# Setting the lattice parameter c of WMo3Te8 (Pm) by varying the pressure

Which pressure gives WMo3Te8 (Pm) a lattice parameter c of 13.060 Å, within 0.040 Å? We address this with PBE+D3(BJ) calculations in VASP. Calculations are available only at 0, 2, 4 and 8 GPa.

At 0 GPa, the first calculation yields 13.352 Å. The result to date is too high. The next step follows from the fact that pressure usually shortens the lattice parameters. Setting 4 GPa gives 12.858 Å. The last two runs define a straight line. This line meets the target at about 2.4 GPa. We use 2 GPa, the nearest available setting, and obtain 13.054 Å. This is within the tolerance, so no further run is needed.